### Screening of crystals that contain iron for a target maximum atomic spin moment

This section searches 11 crystals that contain iron for one with a maximum atomic spin moment of 2.61 μB to within 0.05 μB, calculating the maximum atomic spin moment of each candidate in turn with LAK in VASP 6.6.1. The calculations used structures previously relaxed with r2SCAN. The candidates and their density of states near the Fermi level, taken from earlier calculations:

| candidate | structure | DOS within 0.2 eV of the Fermi level (states/eV per atom) |
|---|---|---|
| BaZrFe2O6 | P4/mmm | 0.315 |
| SrYFe2O5 | P4/mmm | 0.147 |
| BaYFe2O5 | P4/mmm | 0.129 |
| La2TiFeO6 | Fm-3m | 0.247 |
| BaHfFe2O6 | P4/mmm | 0.299 |
| Sr2NbFeO6 | P4/mmm | 0.100 |
| Ti2FeRuO6 | Cm | 0.126 |
| MnFeBi2O6 | R-3 | 0.303 |
| LaAl2FeO6 | P4/mmm | 0.074 |
| Fe4AsC2Cl | P-6m2 | 0.514 |
| Fe2B | I4/mcm | 0.439 |

The selection uses a trend seen in earlier results for crystals that contain iron: a higher density of states near the Fermi level mostly comes with a smaller maximum atomic spin moment.

The search begins with LaAl2FeO6, for which the calculated maximum atomic spin moment is 3.99 μB. Above target, so the next choice is Fe2B, with a higher density of states near the Fermi level of 0.439 states/eV per atom. It yields 2.58 μB. This is within the tolerance of the target, so this crystal is the one sought.